## Finding the biaxial strain in the (0001) plane that gives WMoTe4 (P-3m1) a chosen minimum direct gap

At which biaxial strain in the (0001) plane does the minimum direct gap of WMoTe4 (P-3m1) reach 0.98 eV, to within 0.01 eV? Calculations with LDA in FLEUR MaX-R8.1 answer this. Before these calculations, each structure was relaxed using rev-vdW-DF2. The choice is restricted to -1.6, -0.8, 0, +0.8 and +1.6 %.

At 0 %, the first calculation gives 0.92 eV. Too low. The direction is not yet known, so a second run is made at +0.8 %. It gives 0.85 eV. On a linear estimate the target lies at about −0.69 %. The nearest setting that can be used is −0.8 %. It gives 0.98 eV. This lies close enough to the target of 0.98 eV, and the search stops after three runs.

All runs described above, in the order they were made:

\begin{tabular}{lr}
\hline
strain (\%) & minimum direct gap (eV) \\
\hline
0 & 0.92 \\
0.8 & 0.85 \\
-0.8 & 0.98 \\
\hline
\end{tabular}